# Searching films with (100) faces for a wanted electron affinity

Here we search 12 films with (100) faces for an electron affinity of 2.091 eV. The tolerance is 0.100 eV. We calculate one candidate after the other with HSE06@PBE in GPAW. Before these calculations, the structures had been relaxed with PBE.

First, the band gap of every candidate. Earlier calculations give these values:

| candidate | crystal structure | film | band gap (eV) |
|---|---|---|---|
| BaClF(100) | P4/nmm | 8.9 Å | 6.38 |
| ZnSnO3(100) | C2/m | 18.9 Å | 2.29 |
| Ga4In2SbAsP4(100) | – | 8 Å, Sb at the surface | 1.79 |
| TaNbO5(100) | Pmn2_1 | 9.6 Å | 4.07 |
| LiAg3Cl4(100) | C2/m | 6.4 Å | 3.42 |
| TaSi2BiO8(100) | I-4m2 | 10.3 Å | 3.86 |
| Cd3TeSeS(100) | Imm2 | 8.9 Å | 1.82 |
| InHO2(100) | Pmn2_1 | 10.0 Å | 3.04 |
| SrI2(100) | Pnma | 18.9 Å | 4.75 |
| AlGaO3(100) | C2/m | 6.0 Å | 4.80 |
| GaInTeSe(100) | C2 | 12.7 Å | 1.26 |
| Si5Ge(100) | Imm2 | 7.8 Å, H-capped | 1.90 |

Among films with (100) faces, a larger band gap mostly goes with a smaller electron affinity, according to earlier results. That helps us pick the next candidate.

First candidate: Si5Ge(100). Its electron affinity is 3.199 eV. We are above the target. So we look for a larger band gap. InHO2(100), at 3.04 eV, gives 4.774 eV. The result for InHO2(100) moved away from the target. That goes against the rule of thumb. So the band gap is not all that counts. The search goes on. We are above the target. So we look for a larger band gap. BaClF(100), at 6.38 eV, gives 1.044 eV. That is too low. So next we pick a crystal with a smaller band gap: SrI2(100), at 4.75 eV. It gives 2.142 eV. It meets the target within the tolerance. We have found our crystal.